We seek the biaxial strain in the (001) plane for which the mean nearest-neighbour distance of SrCl2 (fluorite) equals 2.998 Å within 0.003 Å. The calculations are done with r2SCAN+D3(BJ)-ATM using the unnamed code. Runs were possible only at the settings -2, -1, 0, +1 and +2 %.

The first run, at +2 %, gives 3.045 Å. The result so far is too high. It is known that stretching a crystal usually moves its atoms apart. The next run therefore uses 0 %. It gives 3.015 Å. The last two runs suggest, on a straight line, a setting of about -1.1 %. The closest available choice is -1 %, which gives 3.000 Å. This is close enough to the target value of 2.998 Å. The search therefore ends.